**Search over pressure for a chosen lattice parameter c of Y2InCu3O6 (C2/m)**

The task is to find the pressure at which the lattice parameter c of Y2InCu3O6 (C2/m) reaches 5.9817 Å, within 0.0030 Å. Each run is an r2SCAN calculation in the unnamed plane-wave code. The set of permitted settings is limited to 0, 4, 8 and 12 GPa.

At 0 GPa, the first run yields 6.0414 Å. It is known that pressure usually shortens the lattice parameters. As the value so far is too high, 8 GPa is the appropriate next setting. It yields 5.9970 Å. A straight line through the last two runs reaches the target at about 10.8 GPa. The nearest available setting is 12 GPa, which gives 5.9824 Å. The result matches the target 5.9817 Å within the tolerance, so no further runs are needed.